Which pressure gives AlN (wurtzite) a volume per atom of 10.434 Å³, within 0.020 Å³? Calculations with MEAM, carried out in LAMMPS 22 Jul 2025, settle this. Runs can be carried out at 0, 3, 6, 9 and 12 GPa, and at no other setting.

Starting at 3 GPa, the calculation returns 10.312 Å³.

The value so far is too low. It is known that pressure lowers the volume per atom. The next run therefore uses 0 GPa, which gives 10.440 Å³.

This result is within the tolerance. No further run is needed.